Here the task is to find, among 11 crystals of space group P3m1 that contain iridium, a crystal whose Young's modulus is 194.1 GPa, with a tolerance of 10.0 GPa. Each candidate is calculated separately with MACE-MPA-0, running MACE 0.3.16.

From earlier calculations I already know the volume per atom of each candidate:

| candidate | volume per atom (Å³) |
|---|---|
| NiCuIr | 12.68 |
| NiIrRuSi6 | 14.82 |
| CoIrRu | 13.27 |
| PdIrRuSi6 | 15.75 |
| Co8Ag3Ir3 | 13.40 |
| CoCuAgIr | 14.09 |
| CuAgPtIr | 15.05 |
| CuAgIrRu | 14.55 |
| Co3Ir2Ru | 12.91 |
| AlRhIr | 14.11 |
| Cs2Rb2CuIrC4 | 27.37 |

Earlier results tell me that, for crystals of space group P3m1 that contain iridium, the Young's modulus mostly goes down when the volume per atom goes up. This guides which candidate I try next.

I start with CoIrRu, whose Young's modulus comes out at 421.2 GPa.

Too high, then. I move to PdIrRuSi6, whose volume per atom is larger at 15.75 Å³, and get 52.8 GPa.

A linear estimate from the last two runs gives a volume per atom of about 14.80 Å³. The closest candidate still available is NiIrRuSi6, at 14.82 Å³, and it comes out at 66.6 GPa.

Since the value lies below the target, I choose a crystal with a smaller volume per atom. This is Co8Ag3Ir3 (13.40 Å³), which gives 198.9 GPa.

That is within the tolerance, so this is the crystal I was looking for.